You wanted to know what biaxial strain in the (001) plane brings the volume per atom of ZrMo2 (cubic Laves) to 18.10 Å³, give or take 0.02 Å³. I ran vdW-DF-cx calculations in VASP to find out. We can run at -0.8, 0, +0.8 and +1.6 %, but not at anything in between or beyond those.

To begin with I did a run at 0 % and got 17.86 Å³.

So far the value had come out too low. As stretching a crystal usually gives it more volume, the sensible next step was +1.6 %, and that run gave 18.09 Å³. That falls within the tolerance, so no further runs were needed.